Question: which of these 8 crystals of space group I-4m2 reaches a minimum direct gap of 0.591 eV, within 0.100 eV? I answer it by calculating candidates one by one with r2SCAN+D3(BJ) in VASP 6.6.1. I took the crystal structures from earlier relaxations with PBE.

Known in advance is the mean atomic mass of each candidate, as follows.

```
candidate,mean atomic mass (u)
Al3AsP2,36
Al2In3Sb5,101
GeO2,35
Al2Ga3Sb5,87
Al2B3Sb5,70
CO2,15
Si2C3,18
ZnCd2S3,64
```

I choose using a trend from earlier results for crystals of space group I-4m2: where the mean atomic mass is higher, the minimum direct gap is mostly smaller.

1. For CO2, my first candidate, I obtain 8.721 eV.
2. The value is too high, so the next candidate is Al2In3Sb5, with a higher mean atomic mass of 101 u. It yields 0.525 eV.

This crystal meets the requirement, and the search ends.